Screening crystals that contain gallium for a given effective electron mass

This brief looks among 10 crystals that contain gallium for one with an effective electron mass of 0.07 mₑ, with a tolerance of 0.01 mₑ. Runs use optB88-vdW in SIESTA, one candidate at a time. The geometries come from an earlier relaxation with r2SCAN. For each candidate, the band gap is already known from earlier calculations:

| candidate | structure | band gap (eV) |
|---|---|---|
| GaAlP2 | R3m | 1.56 |
| GaAlSb2 | R3m | 0.37 |
| YScGaN3 | C2/m | 0.70 |
| ZnAlGaS4 | I-4 | 3.08 |
| GaB4As5 | Cm | 0.87 |
| Sc2Ga2InN5 | C2/m | 1.92 |
| AlGaSbP | I-4m2 | 0.41 |
| GaAlAs2 | R3m | 1.00 |
| Y6Sc4GaInN12 | C2/m | 0.49 |
| AlGaIn2S5O | Cm | 0.49 |

I rely on a trend from earlier results for crystals that contain gallium: those whose band gap is larger mostly have an effective electron mass that is larger.

First, GaB4As5: 0.30 mₑ. Above the target, so the next candidate should have a smaller band gap. AlGaSbP, at 0.41 eV, gives 0.08 mₑ. It matches the target of 0.07 mₑ, and I stop after two runs.